### Adjustment of biaxial strain in the (0001) plane to obtain a given band gap in Ge3N4 (P6_3/m)

Calculations with PBEsol in SIESTA 5.4.2 are used to identify the biaxial strain in the (0001) plane that brings the band gap of Ge3N4 (P6_3/m) to 2.25 eV, within 0.02 eV. The set of permitted settings comprises -4.5, -3, -1.5 and 0 % and nothing beyond these.

The first run, at -4.5 %, gives 2.40 eV. A result above the target at the outermost setting leaves only one direction open for the search. The calculation proceeds to -3 %, which gives 2.39 eV. The direction of the last step was correct, but its size was insufficient, so a run at -1.5 %, beyond the previous setting, follows. It gives 2.26 eV. The value falls within the accepted tolerance, which brings the search to an end after three runs.